The 12 crystals that contain zinc are searched for a minimum direct gap of 0.33 eV, within 0.08 eV, by calculating one candidate at a time with PBE+D4 in CP2K. Earlier calculations provide the formation energy of every candidate, listed below.

```
candidate	structure	formation energy (eV/atom)
Zn2HgSe2S	I-4m2	-0.57
Zn3HgSe2S2	P3m1	-0.63
Zn3CdSe4	Amm2	-0.59
MgZnH4O4	P2/m	-1.46
MgZn2Se2S	I-4m2	-0.91
MgZnSe2	Cm	-0.92
ZnHgS2	P-4m2	-0.57
ZnSiN2	R3m	-0.63
MgZn2S3	I-4m2	-1.13
Zn3CdO4	Amm2	-1.30
MgZnO2	R3m	-2.03
Zn3CdS4	Amm2	-0.83
```

Earlier results for crystals that contain zinc show that a higher formation energy mostly goes with a smaller minimum direct gap. This guides the choice among the candidates.

The search starts with ZnSiN2, whose minimum direct gap comes out as 0.92 eV.

Too high. Next is Zn2HgSe2S, whose formation energy is higher at −0.57 eV/atom, giving 0.39 eV.

The result is within the tolerance, and this crystal is the one sought.